Which of 10 crystals that contain strontium has a volume per atom of 28.0 Å³, within 0.6 Å³? To answer this, the volume per atom is computed for each candidate in turn, with MACE-MPA-0 in MACE.

The candidates and their known mean atomic mass are listed below.

| candidate | mean atomic mass (u) |
|---|---|
| SrPb2TeO6 (Fm-3m) | 72.6 |
| Sr6SnPbO2 (Fm-3m) | 88.4 |
| SrSn4 (Cmcm) | 112.5 |
| KSrNb2O6 (P4/mmm) | 40.9 |
| SrGaGeH (P3m1) | 57.7 |
| SrZn2Sb2 (P-3m1) | 92.4 |
| SrCaTiPbO6 (I-4) | 47.9 |
| NaSr6LiIr2O12 (R32) | 51.5 |
| KSrNbBiO6 (F-43m) | 52.5 |
| Sr2CrReO6 (Fm-3m) | 50.9 |

For crystals that contain strontium, a higher mean atomic mass has in earlier results usually been accompanied by a larger volume per atom. The next candidate was selected accordingly.

For the first candidate, SrGaGeH, the volume per atom comes out as 19.2 Å³. To raise the result, a candidate with a higher mean atomic mass is selected: Sr6SnPbO2 (88.4 u), giving 27.7 Å³. As the result lies within the tolerance, the search ended with this crystal.